The question is at which biaxial strain in the (001) plane the density of Sr2RhS2O2 (Imm2) reaches 4.56 g/cm³, within 0.01 g/cm³. We answer it with PBE calculations in VASP 6.6.1. The available runs are at 0, +1, +2 and +3 % only.

The first run, at 0 %, gives 4.75 g/cm³. The value so far is too high. Since stretching a crystal usually lowers its density, the next setting to try is +1 %, and it gives 4.68 g/cm³. Fit a straight line to the last two results and the target lands at roughly +2.7 %. At +3 %, the nearest setting, we get 4.56 g/cm³. This is close enough to 4.56 g/cm³, within the tolerance. The search ends after three runs.

The following table puts the runs described above side by side, in the sequence they were made.

| strain (%) | density (g/cm³) |
|---|---|
| 0 | 4.75 |
| 1 | 4.68 |
| 3 | 4.56 |